Out of 10 crystals that contain tin, the goal is one with a degree of spin polarisation near the Fermi level of 46 %, within 3 %. Candidates are calculated one after another with r2SCAN in VASP. Here are the candidates with their mean atomic mass, which is known beforehand.

| candidate | structure | mean atomic mass (u) |
|---|---|---|
| TiSnPbC | P3m1 | 96.45 |
| Fe3Sn | Cu3Au type | 71.56 |
| Sr2RuSnO6 | P4/mmm | 49.10 |
| Ba2RuSnO6 | P4/mmm | 59.04 |
| MnAg2Sn | Heusler | 97.35 |
| InCuSn2O6 | Amm2 | 51.18 |
| MnPtSn | P4_2/mmc | 122.91 |
| Sr2RuSnO6 | Fm-3m | 49.10 |
| MnRuSn4 | I422 | 105.14 |
| MnPtSn | half-Heusler | 122.91 |

Looking at earlier results for crystals that contain tin, the ones with a higher mean atomic mass mostly show a lower degree of spin polarisation near the Fermi level, so the mean atomic mass serves as a guide in the choice.

I started with Sr2RuSnO6 (P4/mmm), which gives 92 %. That is too high, so the next candidate should have a higher mean atomic mass: TiSnPbC, with 96.45 u. It gives 46 %. So this crystal is the one, found after two runs.